**Finding the biaxial strain in the (100) plane at which Mg3Al2N4 (C2/c) reaches a target band gap**

We sought the biaxial strain in the (100) plane at which the band gap of Mg3Al2N4 (C2/c) reaches 2.584 eV, within 0.020 eV, using LDA calculations in SIESTA 5.4.2. For the geometries, we relied on an earlier relaxation with PBE. Only the settings 0, +1, +2 and +3 % are accessible in the present set of runs.

At 0 %, the initial calculation yields 2.779 eV. +1 % was tried next, because the first run, made at the end of the range of settings, gave a value that was too high and left candidates on one side only. It gave 2.686 eV. The linear estimate from the last two runs is about +2.1 %. Choosing the nearest setting, +2 %, gives 2.586 eV. The result agrees with the target of 2.584 eV within the tolerance, so the search stopped here.